Search among crystals that contain tin by effective hole mass

Calculations with revPBE in GPAW are made, candidate by candidate, to find which of 9 crystals that contain tin reaches an effective hole mass of 0.24 mₑ within 0.05 mₑ. The geometries used here were obtained from an earlier relaxation with PBE.

Earlier calculations give the band gap of every candidate, as listed in the following table.

\begin{tabular}{lr}
\hline
candidate & band gap (eV) \\
\hline
ZrHf2SnO8 (I-42m) & 3.572 \\
Zn2SiSnN4 (Pc) & 1.503 \\
SiGeSn2O8 (Cmm2) & 0.980 \\
Sc2GeSnTe5 (Cm) & 0.608 \\
Si7SnC8 (Pm) & 1.512 \\
SnC7 (P-43m) & 1.490 \\
Sc2Sn2Te5 (Cm) & 0.658 \\
Ge2Sn2Te3S (Cm) & 0.464 \\
Cd3Sn3Se5S (P3m1) & 0.623 \\
\hline
\end{tabular}

The choice is guided by earlier results for crystals that contain tin, in which a larger band gap mostly came with a larger effective hole mass. The first candidate is Si7SnC8, with a calculated effective hole mass of 0.67 mₑ. As the last value lies above the target, Sc2Sn2Te5, with a smaller band gap of 0.658 eV, follows. It yields 0.22 mₑ. This is the crystal that was looked for. The search is concluded after two runs.